Runs with MACE-MPA-0 in MACE 0.3.16 are used to find the biaxial strain in the (0001) plane at which SrGaSnH (P3m1) reaches a density of 5.159 g/cm³. A deviation of up to 0.007 g/cm³ is accepted. The settings available for runs are -0.8, 0, +0.8 and +1.6 %, and no others.

The search begins with a run at 0 %, which gives 5.247 g/cm³.
The value so far is too high. We know that stretching a crystal usually lowers its density. This points to +0.8 % as the next setting. It gives 5.202 g/cm³.
The last two runs, joined by a straight line, hit the target near +1.56 %. The closest available setting is +1.6 %, which gives 5.156 g/cm³.
The target of 5.159 g/cm³ is reached at +1.6 %, where the value is 5.156 g/cm³.